# Searching crystals of two elements for a chosen mean nearest-neighbour distance

The search is for one of 12 crystals of two elements with a mean nearest-neighbour distance of 2.83 Å, give or take 0.03 Å. Each candidate is calculated in turn with optB88-vdW in SIESTA 5.4.2. To guide the search, the mean atomic mass of each candidate is listed below:

```
candidate     structure  mean atomic mass (u)
CrSe2             P-3m1                    70
IrRu2              C2/c                   131
Li2O       antifluorite                    10
Ga3Ge2             R-3m                    71
ZrC         zinc blende                    52
CoAg3        Cu3Au type                    96
MoN           NiAs type                    55
RuSi2          fluorite                    52
ZrO2           P4_2/mnm                    41
Ti5Nb              Pmmm                    55
AlSe                R3m                    53
CdS            wurtzite                    72
```

Previous results give us a rule of thumb for crystals of two elements. When their mean atomic mass is higher, their mean nearest-neighbour distance is mostly larger too, and this guides the choice.

1. We start with ZrC, which comes out at 2.21 Å.
2. The value lies below the target. A crystal with a higher mean atomic mass should help, so CoAg3 (96 u) is next, giving 2.85 Å.

So this is the crystal we set out to find, and it took two runs to get there.